For YAl3O6 (C2/m), I'm looking for the biaxial strain in the (001) plane that gives a volume per atom of 11.673 Å³ ± 0.030 Å³, using PBE in VASP 6.6.1. For this check, the available settings are -3.6, -2.4, -1.2 and 0 %, so the answer has to come from one of those.

At −3.6 % the result is 11.126 Å³. Stretching a crystal usually gives it more volume. Given that the value is too low, −1.2 % is the sensible next setting, and it gives 11.493 Å³. Drawing a straight line through the last two results puts the target near 0.0 %. I ran the nearest setting, 0 %, and got 11.677 Å³. That is within the tolerance, so the search stops here.

A summary of each run follows, listed in the order it was done.

| strain (%) | volume per atom (Å³) |
|---|---|
| −3.6 | 11.126 |
| −1.2 | 11.493 |
| 0 | 11.677 |